**BeGeTeC (I2_12_12_1): adjusting biaxial strain in the (010) plane to reach a chosen volume per atom**

We look for the biaxial strain in the (010) plane that gives BeGeTeC (I2_12_12_1) a volume per atom of 16.357 Å³, to within 0.030 Å³, using PBEsol in GPAW. The setup allows runs at -1.5, 0, +1.5 and +3 % and at no other settings.

The run at 0 % gives 16.596 Å³. The current value is too high. Because stretching a crystal usually gives it more volume, the search continues with -1.5 % and gets 16.370 Å³. That is within the tolerance. The search takes two runs in total.